The question is at which strain along [001] under uniaxial stress the minimum direct gap of Ta2O5 (Cmmm) reaches 4.24 eV, within 0.02 eV, and HSE06@PBE calculations in GPAW are used to find it. The crystal structures were relaxed beforehand with PBE. The calculations can only be done at -1.5, 0, +1.5 and +3 %, not at values in between.

Starting at +1.5 %, the calculation yields 4.41 eV. The value is above the target. With only one run there is no way to know which direction helps, so a second calculation at -1.5 % follows and yields 4.66 eV. Drawing a straight line through the two most recent points puts the target near +3.5 %, so the next run is at +3 %, the closest setting available, and it yields 4.25 eV. That meets the target within the tolerance, so we can stop here.